At which biaxial strain in the (111) plane does the maximum zone-centre phonon frequency without LO shift of GaSb (zinc blende) reach 224.72 cm⁻¹, within 1.00 cm⁻¹? Calculations with PBE in VASP 6.6.1 are used to find out. Runs can be performed at -4.5, -3, -1.5 and 0 % and at no other settings.

The first run, at 0 %, gives 209.54 cm⁻¹. A value too low at the extreme setting leaves settings on one side only. Of these, -3 % comes next. Its result is 225.36 cm⁻¹. The search ends here, after two runs. The result is within the tolerance. An interpolation between the runs places the exact value of 224.72 cm⁻¹ near -2.88 %.